My aim in this section is to find the strain along [100] under uniaxial stress at which Al3B5N8 (Cm) attains a minimum direct gap of 3.44 eV, to within 0.01 eV. The calculations were done with optB88-vdW, using VASP. I did not relax the structures with the method used for the properties but beforehand, with r2SCAN. Calculations are available only at the following settings: -2, -1, 0, +1 and +2 %.

The first run, at 0 %, gives 3.48 eV. The value is above the target, and a single run does not show which way to go. A second calculation at +2 % gives 3.52 eV. A linear estimate from the last two results places the target near -2.0 %. I therefore ran at -2 %, the closest setting available, which gives 3.34 eV. The results at -2 % and 0 % fall on either side of the target. A run at -1 %, between them, gives 3.42 eV. The search ends without a setting that satisfies the tolerance. I find the target of 3.44 eV enclosed by the results of the neighbouring settings -1 % and 0 %, yet both miss it by too much. The closest result is 3.42 eV, for -1 %. Interpolating linearly between the two, I estimate that the target would be reached at about -0.7 %.